This section seeks the strain along [001] under uniaxial stress that brings the transverse strain of SnPbTeSe (P4/mmm) to 0.14 %, within 0.01 %. The calculations are done with PBEsol in Quantum ESPRESSO 7.5. Only the settings -3, -1.5, +1.5 and +3 % were available for the runs.

Starting at +3 %, the calculation gives -0.15 %. It is known that a crystal that is stretched in one direction usually shrinks across it. With the present value too low, the next run therefore uses -1.5 %, which yields 0.07 %.

From a straight line through the last two points, about -2.9 % should reach the target. Running at the nearest setting, -3 %, gives 0.14 %. The tolerance is satisfied at this point, which concludes the search.

Gathered here, in order of execution, are all the runs discussed in the preceding paragraphs.

```
strain (%)  transverse strain (%)
3                           -0.15
-1.5                         0.07
-3                           0.14
```